### Li2HfWO6 (C2): the strain along [001] under uniaxial stress that gives the wanted uniaxial stress

Calculations with PBE in VASP 6.6.1 are used to find the strain along [001] under uniaxial stress at which Li2HfWO6 (C2) has a uniaxial stress of -1.6 GPa, to within 0.2 GPa. No settings other than -1.6, -0.8, +0.8 and +1.6 % were considered in the runs.

At +0.8 %, the first run yields 0.8 GPa.

It is known that more stretching needs more tensile stress. As the current value is too high, -0.8 % is run next and gives -0.8 GPa.

Linear estimation from the last two results gives about -1.60 %. At -1.6 %, the nearest setting available, -1.7 GPa is obtained.

The target is thus met within the tolerance after three runs.